In this section I try to find which of 13 films that contain zinc has a surface energy of 0.370 J/m² to within 0.030 J/m², calculating the surface energy of one candidate after another with SevenNet-0 in SevenNet. For each of the candidates, the mean nearest-neighbour distance had already been calculated previously, and the values are listed below.

| candidate | crystal structure | film | mean nearest-neighbour distance (Å) |
|---|---|---|---|
| Zn3HgS4(010) | Cm | 9.6 Å | 2.35 |
| SrZnO2(010) | Pnma | 8.3 Å | 2.05 |
| ZnBeO2(110) | I-42d | 4.6 Å | 1.66 |
| MgZnF4(100) | P-42_1m | 4.7 Å | 1.96 |
| Sr2ZnCu2S2O2(100) | I4/mmm | 7.9 Å | 2.25 |
| ZnSiN2(11-20) | R3m | 7.7 Å | 1.77 |
| ZnAsS(010) | Pnma | 3.7 Å | 2.29 |
| HgZnTe2(110) | I-42d | 11.1 Å | 2.69 |
| LuZnCuAs2(11-20) | P3m1 | 4.0 Å | 2.52 |
| Zn2SeS(11-20) | R3m | 7.8 Å | 2.34 |
| ZnCdSe2(010) | Cm | 6.2 Å | 2.49 |
| Ba2ZnMoO6(110) | Fm-3m | 8.7 Å | 2.13 |
| ZnGeO3(100) | Pnma | 5.1 Å | 1.87 |

Since earlier results for films that contain zinc show that a larger mean nearest-neighbour distance generally comes with a lower surface energy, this was used as a guide in the search.

Starting with ZnSiN2(11-20), the surface energy comes out as 0.954 J/m². As this is too high, a crystal with a larger mean nearest-neighbour distance was needed, so Zn2SeS(11-20) (mean nearest-neighbour distance of 2.34 Å) came next and gave 0.369 J/m². That is within the tolerance, which identifies this crystal as the one being searched for.